Setting the lattice parameter c of Zn4TeSe2S (P-42m) through control of share of Zn replaced by Cd

At which share of Zn replaced by Cd the lattice parameter c of Zn4TeSe2S (P-42m) reaches 5.873 Å, within 0.020 Å, is determined below by a series of PET-OMAD-S calculations in UPET 0.3.1. The available runs are restricted to the settings 0, 25, 50, 75 and 100 %.

The search starts at 0 %, where the result is 5.675 Å. Because the initial run was made at the extreme setting and its value was too low, the search could continue in one direction only. At 50 % the value is 5.865 Å. The value is within the tolerance of the target, so the search stops here, after two runs in total.